The question is at which biaxial strain in the (0001) plane the in-plane stress of W4Te7Se (P3m1) reaches 1.61 GPa, within 0.30 GPa. Calculations with rev-vdW-DF2 in VASP provide the answer. Calculations are available only at -2, -1, +1 and +2 %, so the search is confined to these settings.

At −2 %, the initial run yields −3.49 GPa. It is known that more stretching needs more tensile stress. As the result so far was too low, the search continued with −1 %, yielding −1.68 GPa. From the last two runs, a linear estimate puts the target at roughly +0.8 %. The closest setting that can be used is +1 %, where the value is 1.56 GPa. That result falls within the tolerance, which brought the search to an end.